Calculations with PBE in Quantum ESPRESSO are used to find which of 8 single layers reaches an ionisation energy of 5.34 eV, within 0.03 eV. We go through the candidates one by one. Before these calculations, each structure had been relaxed with r2SCAN.

We start from values found in earlier calculations. The following table gives the band gap for each candidate.

| candidate | band gap (eV) |
|---|---|
| GaIn5Te6 | 1.45 |
| Ga3In3Te2Se4 | 1.44 |
| SnSeS | 0.99 |
| Ga2InTe3 | 1.48 |
| HfS2 | 1.41 |
| ZrSeS | 0.82 |
| InTe | 1.46 |
| GaInTe2 | 1.49 |

We can make use of earlier results for single layers. In those, the band gap and the ionisation energy mostly move in opposite directions, so a larger band gap points to a lower ionisation energy. We begin with ZrSeS. Its ionisation energy comes out as 5.96 eV. The value is above the target. We therefore choose SnSeS, which has a larger band gap of 0.99 eV, and obtain 6.18 eV. This is a setback. SnSeS lands further from the target, contrary to the rule of thumb, which shows that the band gap is not the only factor. We keep searching. We are above the target, so the next crystal should have a larger band gap. GaInTe2 fits, with 1.49 eV, and gives 5.34 eV. That is close enough to 5.34 eV, and the search ends with this crystal.